Using HISS in the unnamed plane-wave code, we work through 11 films that contain strontium, one at a time, in search of an ionisation energy of 5.020 eV within 0.200 eV. Before these calculations, the crystal structures are relaxed with HSE06.

The following table shows the band gap of each candidate, taken from earlier calculations.

<table>
<tr><th>candidate</th><th>crystal structure</th><th>film</th><th>band gap (eV)</th></tr>
<tr><td>Sr2MgSb2(100)</td><td>Cmc2_1</td><td>9.5 Å</td><td>1.201</td></tr>
<tr><td>Sr2ZnAsP(110)</td><td>Cmc2_1</td><td>16.3 Å</td><td>1.470</td></tr>
<tr><td>SrCa4O5(010)</td><td>C2/m</td><td>3.4 Å</td><td>3.940</td></tr>
<tr><td>SrB2C2(100)</td><td>I4/mcm</td><td>10.8 Å</td><td>2.047</td></tr>
<tr><td>SrTa2O6(11-20)</td><td>P-31m</td><td>7.9 Å</td><td>6.654</td></tr>
<tr><td>SrAlGaSe4(100)</td><td>P4/nbm</td><td>15.3 Å</td><td>3.394</td></tr>
<tr><td>Sr2SnO4(110)</td><td>Cmce</td><td>10.4 Å</td><td>4.576</td></tr>
<tr><td>SrMg2As2(10-11)</td><td>P-3m1</td><td>6.8 Å</td><td>2.470</td></tr>
<tr><td>Sr2TiO4(100)</td><td>I4/mmm</td><td>9.7 Å</td><td>4.021</td></tr>
<tr><td>SrS3(010)</td><td>Aea2</td><td>12.1 Å</td><td>2.710</td></tr>
<tr><td>SrGeF6(110)</td><td>Fm-3m</td><td>8.9 Å</td><td>7.861</td></tr>
</table>

For films that contain strontium, earlier results link a larger band gap to a mostly higher ionisation energy, and the search relies on this link. Our first calculation, for SrAlGaSe4(100), gives an ionisation energy of 7.040 eV. We continue with Sr2MgSb2(100), whose band gap is smaller at 1.201 eV, because the last result is too high. This yields 4.052 eV. A straight line through the last two results crosses the target at a band gap near 1.911 eV. We therefore calculate SrB2C2(100), whose band gap of 2.047 eV is closest, and get 4.983 eV. This crystal is the one the search looks for, so it ends here.